**Worked problem: a target ionisation energy among films that contain oxygen**

Sought is a crystal among 11 films that contain oxygen whose ionisation energy lies within 0.10 eV of 6.95 eV. Calculations use HSEsol in VASP, one candidate after another. All structures come from an earlier relaxation with PBEsol, a different method.

Earlier calculations give the following values of band gap for the candidates.

<table>
<tr><th>candidate</th><th>crystal structure</th><th>film</th><th>band gap (eV)</th></tr>
<tr><td>SnSO(001)</td><td>P2_13</td><td>5.7 Å</td><td>1.4</td></tr>
<tr><td>CuAgO(100)</td><td>P4_322</td><td>8.8 Å</td><td>0.7</td></tr>
<tr><td>SiO2(0001)</td><td>P3_121</td><td>10.9 Å</td><td>5.3</td></tr>
<tr><td>MgGeO3(0001)</td><td>R-3</td><td>9.2 Å</td><td>5.5</td></tr>
<tr><td>CdO(11-20)</td><td>wurtzite</td><td>7.2 Å</td><td>1.9</td></tr>
<tr><td>Lu2O3(0001)</td><td>P-3m1</td><td>11.4 Å</td><td>5.3</td></tr>
<tr><td>Li9AgO5(311)</td><td>–</td><td>14 Å, Ag at the surface</td><td>2.1</td></tr>
<tr><td>HfO2(010)</td><td>P2_12_12</td><td>10.3 Å</td><td>3.7</td></tr>
<tr><td>BaZnSO(100)</td><td>Cmcm</td><td>7.8 Å</td><td>3.2</td></tr>
<tr><td>HfTiO4(100)</td><td>C2</td><td>9.7 Å</td><td>4.6</td></tr>
<tr><td>Sc2BiSeBrO3(101)</td><td>–</td><td>7 Å, Se at the surface</td><td>3.5</td></tr>
</table>

Since earlier results for films that contain oxygen mostly pair a larger band gap with a higher ionisation energy, this trend directs the search.

The first candidate is CuAgO(100), with an ionisation energy of 6.23 eV. Below the target: a larger band gap is needed, and CdO(11-20), at 1.9 eV, gives 6.94 eV. That matches the target of 6.95 eV, and the search stops after two runs.